We seek the pressure that brings the lattice parameter a of Ge5TeSe4 (C2/m) to 13.293 Å. The tolerance is 0.007 Å. Calculations use r2SCAN in VASP. Calculations are available only at 0, 0.5, 1, 1.5 and 2 GPa.

A first run at 0 GPa yields 13.337 Å.

Because pressure usually shortens the lattice parameters, a result that is too high points to 0.5 GPa. That setting gives 13.295 Å.

This is within the tolerance of the target, so the search stops.